**Finding the share of Cu replaced by Ag at which CuPSe (Pnma) has the wanted Debye temperature**

The question for CuPSe (Pnma) is at which share of Cu replaced by Ag its Debye temperature reaches 261 K, within 5 K. We answer it with PET-OMat-S calculations in UPET 0.3.1. The setup allows runs at 0, 25, 50, 75 and 100 % only, and nothing in between.

Our first calculation was done at 0 %. It gives 293 K. The first run already used the setting at the end of the range, and its value came out too high. Only settings on one side remain, so the next run used 25 %, which gave 260 K. The value is within the tolerance, and we stopped the search at this point, after two runs in total. For exactly 261 K, interpolation between the runs gives a setting of about 24.2 %.